## Finding the biaxial strain in the (100) plane at which Ti5Co11 (P4mm) reaches a target mean nearest-neighbour distance

Using MEAM in LAMMPS 22 Jul 2025, we search for the biaxial strain in the (100) plane at which the mean nearest-neighbour distance of Ti5Co11 (P4mm) equals 2.4918 Å within 0.0010 Å. Keep in mind that runs exist for -0.8, 0, +0.8 and +1.6 % only.

The first run, at 0 %, gives 2.5072 Å. At this point the result is too high, and stretching a crystal usually moves its atoms apart. The search therefore continues with −0.8 %, which yields 2.4916 Å. That is close enough to the target of 2.4918 Å, and we stop after two runs.